For TiCoGe (P31m), the share of Ge replaced by Si required to bring the volume per atom to 13.52 Å³, within 0.04 Å³, was established by a series of PBE calculations with the unnamed code. The search is limited to the values 0, 33.3, 66.7 and 100 %, at which calculations can be performed.

A first run at 100 % gave 12.97 Å³. The first run was performed at an end of the range of settings and fell short of the target. The remaining candidates therefore lay on one side only, and the calculation was repeated with 66.7 %, giving 13.22 Å³.

A linear estimate from the previous two runs suggests 27 %. Accordingly, 33.3 % was chosen as the nearest available setting, yielding 13.52 Å³. This result agrees with the target within the tolerance, so that no further runs were required.